# Locating the biaxial strain in the (0001) plane that gives Al2AsP (R3m) a chosen in-plane stress

For Al2AsP (R3m), the question is which biaxial strain in the (0001) plane gives an in-plane stress of −3.667 GPa, to within 0.400 GPa. It is answered with GFN1-xTB calculations in tblite. The choice of setting is confined to -2.4, -1.2, +1.2 and +2.4 %.

A first run at +1.2 % yields 1.656 GPa.

−2.4 % is chosen next because the value is too high and more stretching needs more tensile stress. It gives −3.893 GPa. The result is close enough to the target, and no further runs are needed.